PET-OMat-S calculations in UPET locate the biaxial strain in the (010) plane that gives Si6GeSnO16 (C2) an in-plane stress of 0.4 GPa, within 0.1 GPa. The setup permits calculations at -2, -1, +1 and +2 % and at no other settings.

Starting at −2 %, the result is −0.9 GPa.

The current result is too low, and more stretching needs more tensile stress. The search therefore tries +1 % next and obtains 0.4 GPa.

The result lies within the tolerance, which ends the search after two runs.